Finding the biaxial strain in its plane that gives TaWMoS6 (single layer) a wanted work function

The aim is to find the biaxial strain in its plane at which TaWMoS6 (single layer) has a work function of 5.875 eV, to within 0.005 eV. Runs are made with r2SCAN in the unnamed plane-wave code. The calculations are limited to -1.2, 0, +1.2 and +2.4 %, and no other settings are possible.

Run 1 is at 0 %. It gives 5.905 eV. Too high. One run alone does not tell which way to move, so a second run follows at +1.2 %, giving 5.936 eV.

From the last two results, a straight line meets the target at roughly -1.2 %. The run at -1.2 %, the closest available, gives 5.877 eV. This is within the tolerance, so the search stops here.

The following table sets out each of these runs in the order in which it was made.

```json
[
  {"strain (%)": 0, "work function (eV)": 5.905},
  {"strain (%)": 1.2, "work function (eV)": 5.936},
  {"strain (%)": -1.2, "work function (eV)": 5.877}
]
```